A target surface energy among films that contain gallium

Among 14 films that contain gallium, the aim is to find a crystal with a surface energy of 0.73 J/m², within 0.04 J/m². Each candidate is calculated in turn, using PET-MAD-S 1.6+D3(BJ) in UPET. For each candidate, the mean nearest-neighbour distance is known from previous calculations. The values are as follows.

| candidate | crystal structure | film | mean nearest-neighbour distance (Å) |
|---|---|---|---|
| Al2GaBSb2As2(010) | Cm | 4.0 Å | 2.265 |
| AlGa2Sb2As(100) | Imm2 | 4.3 Å | 2.517 |
| GaIn4As5(100) | Imm2 | 8.6 Å | 2.547 |
| GaCuS2(110) | I-42d | 3.8 Å | 2.209 |
| GaIn3N4(11-20) | R3m | 8.6 Å | 2.028 |
| Al2GaInO6(10-10) | P-3m1 | 8.2 Å | 1.874 |
| AlGaIn2P4(11-20) | P3m1 | 8.1 Å | 2.393 |
| AlGa2P3(100) | I-4m2 | 7.7 Å | 2.327 |
| GaInSb2(11-20) | P3m1 | 11.1 Å | 2.682 |
| GaN(10-10) | wurtzite | 11.2 Å | 1.888 |
| GaSb(110) | zinc blende | 17.6 Å | 2.635 |
| CaGa2P2(11-20) | P6_3/mmc | 7.7 Å | 2.410 |
| GaIn2As3(100) | Imm2 | 4.3 Å | 2.474 |
| AgGaS2(110) | I-42d | 4.1 Å | 2.262 |

The choice is guided by earlier results for films that contain gallium, where the surface energy is mostly lower when the mean nearest-neighbour distance is larger.

For GaInSb2(11-20), the first crystal calculated, the surface energy is 0.54 J/m².

This is too low, so the next candidate should have a smaller mean nearest-neighbour distance. The choice is GaSb(110), whose mean nearest-neighbour distance is 2.635 Å, and it gives 0.70 J/m².

The result matches the target of 0.73 J/m² within the tolerance, so the search stops with this crystal.